Search over pressure for a target density in GeSn (wurtzite)

Below, the pressure is varied for GeSn (wurtzite) until its density lies within 0.01 g/cm³ of 5.35 g/cm³. The calculations were done in UPET 0.3.1 with PET-OMat-S. Keep in mind that runs exist for 0, 0.5, 1 and 1.5 GPa only.

Starting at 1.5 GPa, we obtain 5.47 g/cm³. Given that the value is too high and that pressure raises the density, the appropriate next setting is 0.5 GPa. It yields 5.35 g/cm³. With this result the target of 5.35 g/cm³ is met, and the search ends.